This search covers 12 crystals that contain arsenic. The target effective hole mass is 0.72 mₑ, within 0.01 mₑ. Candidates are calculated one after the other with MS2 in GPAW 26.7.0. The band gap of every candidate is known from earlier calculations:

| candidate | structure | band gap (eV) |
|---|---|---|
| B4Sb2AsP | I-42m | 1.0 |
| BAs | zinc blende | 1.5 |
| LiMgAs | half-Heusler | 1.6 |
| AlB2AsP2 | P3m1 | 0.9 |
| GaAs | zinc blende | 0.9 |
| Al3SbAs2 | I-4m2 | 1.5 |
| ZrRhAs | half-Heusler | 1.3 |
| Al4Sb2AsP | I-42m | 1.1 |
| Li2ScAsS4 | C2/m | 1.9 |
| Al2GaAsP2 | Imm2 | 1.8 |
| Al3AsP2 | P3m1 | 1.7 |
| HfRhAs | half-Heusler | 0.5 |

For crystals that contain arsenic, earlier results link band gap and effective hole mass. A larger band gap mostly comes with a larger effective hole mass. The choice below follows this.

Start with HfRhAs. The run gives 0.26 mₑ. This is too low. The next choice is Li2ScAsS4, whose band gap is larger, at 1.9 eV. It gives 0.72 mₑ. It meets the target of 0.72 mₑ within the tolerance. The search stops after two runs.